## Selecting among single layers that contain oxygen by electron affinity

The aim is to find, among 10 single layers that contain oxygen, one whose electron affinity equals 4.829 eV within 0.100 eV. Candidates are calculated one at a time with rev-vdW-DF2, using VASP 6.6.1. For each candidate, the band gap from earlier calculations is given below.

```
candidate	band gap (eV)
CrClO	0.671
SnPbCl2O2	2.097
MoSnO5	2.472
BiIO	1.508
GeSiO3	4.240
Hg4TeSO8	2.080
HfSnO3	3.538
CdH2O2	2.125
NbSn2BiO6	2.797
MgSnO2	1.908
```

Among single layers that contain oxygen, a larger band gap mostly goes with a smaller electron affinity, according to earlier results. The search uses this trend.

The first candidate is HfSnO3, with a calculated electron affinity of 2.128 eV. To raise the result, we select MgSnO2, with a smaller band gap of 1.908 eV. Its value is 3.375 eV. The value is too low. We therefore turn to CrClO, whose band gap is smaller at 0.671 eV, and obtain 5.151 eV. This is above the target, so a crystal with a larger band gap is next: BiIO, with 1.508 eV. It gives 4.936 eV. No untried candidate has a band gap in the interval from 1.508 eV to 1.908 eV, which is where the results and the search rule locate the wanted crystal. The search therefore stops here. The nearest result was that of BiIO, 4.936 eV.